Calculations with SevenNet-l3i5 in SevenNet were used to find, among 10 crystals of space group R-3m, one whose maximum zone-centre phonon frequency without LO shift is 527.8 cm⁻¹, within 10.0 cm⁻¹. One candidate was calculated at a time. From earlier calculations, the following values of bulk modulus are available for the candidates:

```
candidate  bulk modulus (GPa)
Cu3AuO2                 79.84
ZrNbO4                 246.77
FeCoNi2                123.80
Nb3N2                  193.96
Ti4AlN5                284.45
LuTeF                   56.85
NiAg                   132.74
Ge3Sn3N8               180.50
Nb2BC                  288.79
InCu2N                  98.53
```

For crystals of space group R-3m, a higher bulk modulus has been found in earlier results to go mostly with a higher maximum zone-centre phonon frequency without LO shift. The choice was guided by this. For NiAg, the first candidate, the maximum zone-centre phonon frequency without LO shift came out as 227.9 cm⁻¹. Too low a result was obtained, and the next candidate, Ti4AlN5, was picked for its higher bulk modulus of 284.45 GPa. Its result is 657.1 cm⁻¹. From a straight line through the last two results, a bulk modulus of about 238.75 GPa would be needed. ZrNbO4, with 246.77 GPa, is the closest of those left and gave 533.3 cm⁻¹. This lies within the tolerance, and the search was stopped after three runs, with this crystal as the result.